We look among 8 crystals of three elements for one with a minimum direct gap of 0.950 eV, within 0.040 eV. The minimum direct gap is calculated for one candidate at a time, with rev-vdW-DF2 in VASP. Earlier calculations give the mean nearest-neighbour distance of each candidate:

```json
[
  {"candidate": "Mo4Se7S", "structure": "P3m1", "mean nearest-neighbour distance (Å)": 2.5187},
  {"candidate": "SrSnO2", "structure": "P2_1/m", "mean nearest-neighbour distance (Å)": 2.1585},
  {"candidate": "Cd6SeS5", "structure": "P-4m2", "mean nearest-neighbour distance (Å)": 2.5616},
  {"candidate": "ZrHfSe4", "structure": "P2/m", "mean nearest-neighbour distance (Å)": 2.6782},
  {"candidate": "Pt3SnS8", "structure": "C2/m", "mean nearest-neighbour distance (Å)": 2.4196},
  {"candidate": "GaInS2", "structure": "R3m", "mean nearest-neighbour distance (Å)": 2.4508},
  {"candidate": "SnPb3O4", "structure": "Pm", "mean nearest-neighbour distance (Å)": 2.2166},
  {"candidate": "WMo2Se6", "structure": "P3m1", "mean nearest-neighbour distance (Å)": 2.5419}
]
```

This trend holds for crystals of three elements in earlier results: a larger mean nearest-neighbour distance mostly means a smaller minimum direct gap. It guides the next choice. We start with SnPb3O4. It gives 1.665 eV. Since the value is too high, we try Mo4Se7S. Its mean nearest-neighbour distance of 2.5187 Å is larger. The result is 0.954 eV. This crystal is the one sought, and the search stops.